There are 16 crystals that contain sodium to choose from. We want one whose Debye temperature is 214 K, within 10 K, and we calculate one candidate at a time with PBEsol in the unnamed plane-wave code.

Each candidate comes with a known mean atomic mass, as listed here.

| candidate | mean atomic mass (u) |
|---|---|
| KNaMnCl6 (P312) | 36.64 |
| NaTaO3 (R3c) | 50.39 |
| NaInS2 (Pna2_1) | 50.48 |
| Na3TaSe3S (R3m) | 64.86 |
| Na3P (ReO3 type) | 24.99 |
| Na2GaInS4 (I-4) | 44.85 |
| Cs2NaCuO2 (C2/m) | 64.06 |
| BaNaTi2O6 (P4/mmm) | 35.20 |
| Na2Zn (I4/mcm) | 37.12 |
| Na2Al2SeS3 (C2) | 34.39 |
| Na2HIO (Pnma) | 37.98 |
| NaLiAg2Cl4 (Pmm2) | 48.43 |
| Na3CrF6 (P-31c) | 23.50 |
| Ba2Na4SrCaBi4 (C2/m) | 110.85 |
| NaMgBi (P4/nmm) | 85.42 |
| NaAuO (Cmme) | 78.65 |

Earlier results for crystals that contain sodium show that those with a higher mean atomic mass mostly have a lower Debye temperature. We use this to guide the choice. The first candidate is BaNaTi2O6, which gives 652 K. The value is above the target. We therefore choose NaMgBi, which has a higher mean atomic mass of 85.42 u, and obtain 181 K. A straight line through the last two results puts the target at a mean atomic mass of about 81.90 u. Of the crystals left, NaAuO comes nearest, with 78.65 u. It gives 124 K. The result for NaAuO moved away from the target, against the rule of thumb. So the mean atomic mass is not all that matters. The search goes on. We are below the target, so the next crystal should have a lower mean atomic mass. Cs2NaCuO2 fits, with 64.06 u, and gives 123 K. For Cs2NaCuO2 the value went the wrong way, although the rule of thumb said otherwise. The mean atomic mass alone does not decide the outcome, and we continue. We are below the target, so the next crystal should have a lower mean atomic mass. NaLiAg2Cl4 fits, with 48.43 u, and gives 215 K. This is within the tolerance of the target, so this crystal is the one we were looking for.